# A search of films that contain zinc for a specified ionisation energy

From 16 films that contain zinc, a crystal is to be identified whose ionisation energy is 2.12 eV, within 0.10 eV. The ionisation energy is obtained one candidate at a time from PBE calculations in SIESTA. Prior to the calculations, each crystal structure had been relaxed with PBEsol. The values of band gap from earlier calculations are collected in the following table.

| candidate | crystal structure | film | band gap (eV) |
|---|---|---|---|
| ScZnAlO4(11-20) | R3m | 8.0 Å | 3.246 |
| ZnGeN2(100) | Pna2_1 | 13.6 Å | 1.209 |
| Zn5TeSe3S(010) | Imm2 | 4.0 Å | 2.436 |
| ZnHgSe2(11-20) | P3m1 | 8.3 Å | 1.532 |
| K4ZnP2(11-20) | R-3m | 8.4 Å | 0.363 |
| Zn5Te2S3(100) | C2 | 13.4 Å | 1.306 |
| Zn2CdHgS4(010) | Cm | 5.9 Å | 2.353 |
| Zn3W3S4O8(001) | – | 7 Å, S at the surface | 1.893 |
| Mg2Zn2CdS5(11-20) | R3m | 5.9 Å | 2.865 |
| MnZnTe2(11-20) | R3m | 8.7 Å | 0.398 |
| Zn4CdSe5(100) | I-4m2 | 4.0 Å | 2.507 |
| ZnBe3O4(110) | Amm2 | 5.1 Å | 3.305 |
| BaSrZn2S2O2(010) | Amm2 | 7.7 Å | 2.355 |
| ZnSnO3(001) | C2/m | 22.6 Å | 1.704 |
| MgZnHF3(110) | Cmcm | 13.5 Å | 5.493 |
| ZnS(11-20) | P6_3mc | 9.5 Å | 3.014 |

Among films that contain zinc, a larger band gap has in earlier results mostly gone with a higher ionisation energy, and the search is guided accordingly.

Starting with MnZnTe2(11-20), the calculated ionisation energy is 4.67 eV. The result lies above the target. The next choice is therefore K4ZnP2(11-20), whose band gap of 0.363 eV is smaller. Its result is 2.15 eV. The result matches the target of 2.12 eV within the tolerance, so this crystal is the one looked for, found after two runs.